Among 14 crystals of space group Cm, we seek one whose effective electron mass is 0.250 mₑ, to within 0.007 mₑ. Runs in CP2K 2026.2 with LDA give the effective electron mass candidate by candidate. All structures were relaxed with PBE before these calculations.

Earlier calculations supply the minimum direct gaps listed here for all candidates.

| candidate | minimum direct gap (eV) |
|---|---|
| AlGa2In3N6 | 0.55 |
| MgSnBi2O6 | 2.84 |
| MgZn2CdO4 | 0.67 |
| Al5GaN6 | 3.62 |
| ScAl3In4N8 | 0.99 |
| Sc2AlIn2BN6 | 1.42 |
| AlGaInN3 | 1.25 |
| Y2Al3GaN6 | 2.24 |
| BiSb3Te4Se2 | 0.44 |
| YAlGa2N4 | 1.91 |
| Ge5Te3SeS | 0.65 |
| AlGa7N8 | 1.94 |
| Na2Bi2TeS3 | 1.10 |
| ScAlGa2N4 | 2.53 |

Among crystals of space group Cm, earlier results show that a larger minimum direct gap mostly goes with a larger effective electron mass. This guides the choice.

The candidate MgZn2CdO4 goes first and gives 0.141 mₑ. Since the value is too low, we choose AlGaInN3, whose minimum direct gap is larger at 1.25 eV. Its result is 0.161 mₑ. The value is too low. Next comes YAlGa2N4, with a larger minimum direct gap of 1.91 eV, and it gives 0.202 mₑ. A linear estimate points to a minimum direct gap of roughly 2.68 eV. The closest remaining candidate is ScAlGa2N4, with 2.53 eV. It yields 0.246 mₑ. This crystal is the one the search looks for, and the search ends after four runs.